Strain along [0001] under uniaxial stress as a control on the uniaxial stress of TaWN2 (P3m1)

Calculations with r2SCAN in VASP are used to determine the strain along [0001] under uniaxial stress at which TaWN2 (P3m1) has a uniaxial stress of −6.393 GPa, to within 0.600 GPa. It should be kept in mind that the calculations were restricted to -2, -1, +1 and +2 %.

The first run, at +2 %, gives 6.409 GPa.

The current value is too high, and the physics offers a clear guide here: more stretching needs more tensile stress. Following this, the search turns to +1 %, where the value is 3.141 GPa.

The last two runs, joined by a straight line, point to roughly −1.9 %. At −2 %, the closest setting available, the value is −6.076 GPa.

This result, −6.076 GPa at −2 %, is within the tolerance, so −2 % is the answer.